Finding the share of Ba replaced by Sr at which Ba3Sc2S6 (I4/mmm) reaches a target density

At what share of Ba replaced by Sr does Ba3Sc2S6 (I4/mmm) reach a density of 3.777 g/cm³, within 0.040 g/cm³? Calculations with PBEsol in VASP 6.6.1 can answer that, as follows. Only the following settings can be run: 0, 33.3, 66.7 and 100 %.

At 66.7 % the result is 3.532 g/cm³.

Since the result is too low and a single run cannot tell the direction, I checked 33.3 % as well. The result there is 3.687 g/cm³.

The linear estimate from the last two runs is about 14 %. The nearest setting I can use is 0 %, and it gives 3.890 g/cm³.

The search ends without a match. Settings 0 % and 33.3 % are neighbours, and their results bracket 3.777 g/cm³, yet both fall outside the tolerance. Of the two, 33.3 % comes closest at 3.687 g/cm³. Interpolating linearly between them puts the target at roughly 19 %.